We look for a transverse speed of sound of 2.1 km/s, within 0.1 km/s, among 8 crystals that contain tantalum, calculating one candidate at a time with HISS in the unnamed plane-wave code.

Here is the volume per atom of each candidate, as found in earlier calculations.

```
candidate  structure  volume per atom (Å³)
Ta5Nb           R-3m                18.441
TaNb            R-3m                18.342
HfTa2SiC4       P3m1                13.357
TaNb5          F-43m                18.377
TaPd            R-3m                16.288
TaV3C4         Pm-3m                 9.256
TaW2Mo       Heusler                16.066
ZrTa2SiC4       P3m1                13.453
```

Earlier results for crystals that contain tantalum show that those with a larger volume per atom mostly have a lower transverse speed of sound. We use this to guide the choice.

Candidate one is TaW2Mo, and its transverse speed of sound is 2.7 km/s. To come down, we choose TaNb, whose volume per atom is larger, at 18.342 Å³. Its result is 2.4 km/s. That is too high, so the next crystal should have a larger volume per atom: Ta5Nb, with 18.441 Å³. It gives 2.2 km/s. This is the crystal we were looking for.